# Tuning the band gap of GaAs (wurtzite) by adjusting the biaxial strain in the (0001) plane

The aim here is to find the biaxial strain in the (0001) plane at which GaAs (wurtzite) has a band gap of 0.296 eV, give or take 0.010 eV, using calculations with PBE in FLEUR MaX-R8.1. The structures used here come from an earlier relaxation with PBEsol, a different method from the one used for the values. Any answer has to come from a short list, since runs are available at -1.5, -0.75, 0, +0.75 and +1.5 % and nowhere in between.

The first run, at 0 %, gives 0.388 eV.

That is too high, and a single run does not show which way to go, so a second is made at -0.75 %. It gives 0.429 eV.

A linear estimate from the last two runs points to roughly +1.68 %, so the next run is at +1.5 %, the nearest available, giving 0.272 eV.

The runs at 0 % and +1.5 % fall either side of the target, so +0.75 %, lying between them, comes next. The result is 0.335 eV.

Neither +0.75 % nor +1.5 % will do, although the target of 0.296 eV sits between their results. These are neighbouring settings, so nothing in between is available. The best that can be offered is +1.5 %, at 0.272 eV, while a linear estimate places the ideal setting near +1.21 %.